At which strain along [100] under uniaxial stress does the band gap of Al2Ga4As3P3 (Pm) come to 1.318 eV, within 0.010 eV? The question is addressed by calculations with r2SCAN+D3(BJ), carried out in GPAW. The crystal structures were relaxed beforehand with r2SCAN. Calculations are available only at 0, +1.2, +2.4 and +3.6 %, so the question can be answered only for these settings.

The first run, at 0 %, gives 1.588 eV. Because the opening run at the extreme end of the range already produced a value above the target, the search could move in one direction only. At +1.2 % the result was 1.496 eV. Drawing a straight line through the two most recent results puts the target near +3.5 %. The closest setting that can be used, +3.6 %, yields 1.316 eV. In total three runs were needed, as this result falls within the tolerance.